The search determines the biaxial strain in the (001) plane at which the volume per atom of Co2NiPtGe8 (C2/m) reaches 15.70 Å³ to within 0.02 Å³, using r2SCAN calculations in VASP 6.6.1. The computed data cover only the settings -0.8, 0, +0.8 and +1.6 %.

Initially, at 0 %, the value is 15.58 Å³. The value so far is too low. Since stretching a crystal usually gives it more volume, the next run uses +0.8 %, which gives 15.69 Å³. As this lies within the tolerance, no further runs are needed. The search took two runs.